Searching crystals of four elements for a target Young's modulus

Using PBEsol in VASP, candidates from 10 crystals of four elements are calculated one after the other until one has a Young's modulus within 6 GPa of 132 GPa. The table below collects the mean nearest-neighbour distance of each candidate, known from previous calculations.

```
candidate     structure  mean nearest-neighbour distance (Å)
In4GeBi2Te        I-42m                                 2.74
Hf4CoIr3Sb4       P-43m                                 2.65
InAgTeSe     I2_12_12_1                                 2.66
BiSbTe2S             Pm                                 2.83
SrZnNF           P4/nmm                                 2.27
Ga4AsPN2          P-42m                                 2.12
Al3AsPN            Imm2                                 2.18
CdGeH2O4             Pm                                 1.40
ZnBe2CdO4            Pm                                 1.75
ScAl2GaN4           I-4                                 1.93
```

Previous data on crystals of four elements link a larger mean nearest-neighbour distance to a lower Young's modulus in most cases, and that steers which candidate comes next.

The search starts with Ga4AsPN2, whose Young's modulus comes out at 150 GPa.

The result lies above the target, so the search moves to a larger mean nearest-neighbour distance. Al3AsPN, at 2.18 Å, gives 129 GPa.

That matches the target within tolerance, and the search ends with this crystal.